The aim here is to find the thickness of a film with (10-10) faces at which MgTe (wurtzite) attains a minimum direct gap of 3.03 eV, to within 0.02 eV. The answer comes from calculations with r2SCAN, run in VASP 6.6.1. All structures entered the calculations already relaxed, the relaxation having been done with PBE. Within this study, a crystal can be computed at 4, 8, 12 and 16 Å only.

An initial run is made at 16 Å, and it gives 2.98 eV.

With the extreme setting of the first run giving too low a result, every remaining candidate lay on a single side of it. Of these, 8 Å was tried next, and the calculation returned 3.04 eV.

The result falls within the tolerance, which concludes the search.